Which of 12 films with (110) faces reaches a work function of 4.51 eV? A deviation of up to 0.08 eV is accepted. The candidates are calculated one after the other, using revPBE in SIESTA.

Earlier calculations give the mean nearest-neighbour distance for every candidate. The table lists them.

```
candidate         crystal structure                    film  mean nearest-neighbour distance (Å)
La3Sc2InCu6(110)                  –  7 Å, Sc at the surface                               2.8722
LaMgAlAu(110)                 F-43m                  12.7 Å                               3.0104
PdSn4(110)                     Ccce                   8.6 Å                               2.7789
TiN(110)                  rock salt                   7.4 Å                               2.0383
LiAg(110)                 CsCl type                   9.0 Å                               2.7566
La3InCu6Pd2(110)                  –  7 Å, Pd at the surface                               2.7803
LaInCu2(110)                      –  7 Å, In at the surface                               2.8417
La3InCu6Au2(110)                  –  7 Å, Au at the surface                               2.8018
W(110)                          bcc                  11.3 Å                               2.7180
AlNi(110)                 CsCl type                  12.3 Å                               2.4869
BP(110)                 zinc blende                   4.8 Å                               1.9529
TiZn2Ni2Au(110)                P4mm                   6.3 Å                               2.5335
```

Earlier results for films with (110) faces show a trend. Those with a larger mean nearest-neighbour distance mostly have a smaller work function. This guides the choice of candidates.

The search starts with La3InCu6Au2(110). The calculated work function is 2.53 eV. The value lies below the target. So the next candidate should have a smaller mean nearest-neighbour distance. BP(110) is chosen, at 1.9529 Å. Its result is 5.76 eV. Since the value is too high, AlNi(110) follows. Its mean nearest-neighbour distance of 2.4869 Å is larger. The calculation gives 4.51 eV. The tolerance is met. This crystal is the result of the search.